A search is made among 14 crystals that contain gallium for a transverse speed of sound of 2.40 km/s, within 0.05 km/s. One candidate at a time is calculated, with GFN1-xTB in tblite.

The mean atomic mass of each candidate is already known and is listed below.

\begin{tabular}{lr}
\hline
candidate & mean atomic mass (u) \\
\hline
AlGa5As4P2 (Pmm2) & 61 \\
Ga3InSbN3 (Pmm2) & 61 \\
GaInAsP3 (P3m1) & 59 \\
GaAlAs2 (P3m1) & 62 \\
Ga3AlAs4 (P-43m) & 67 \\
AlGa2P3 (I-4m2) & 43 \\
AlGa3InAsP4 (Cm) & 55 \\
AlGa2In2AsP4 (Cm) & 59 \\
ScGa3O6 (R32) & 35 \\
Ga5As4P (I-4m2) & 68 \\
Ga4InAs4P (I-4) & 72 \\
AlGa5As5P (P3m1) & 65 \\
Al3Ga3As5P (P3m1) & 58 \\
GaAlP2 (Pmn2\_1) & 40 \\
\hline
\end{tabular}

Among crystals that contain gallium, a higher mean atomic mass has mostly gone with a lower transverse speed of sound in earlier results. The choice is guided by this.

1. AlGa3InAsP4 is calculated first. Its transverse speed of sound comes out as 2.97 km/s.
2. Above target, so the next candidate has a higher mean atomic mass: Ga5As4P at 68 u, giving 2.51 km/s.
3. Linear estimate: a mean atomic mass of about 71 u. Nearest remaining candidate: Ga4InAs4P, at 72 u. Result: 2.40 km/s.

This crystal meets the target. The search was completed in three runs.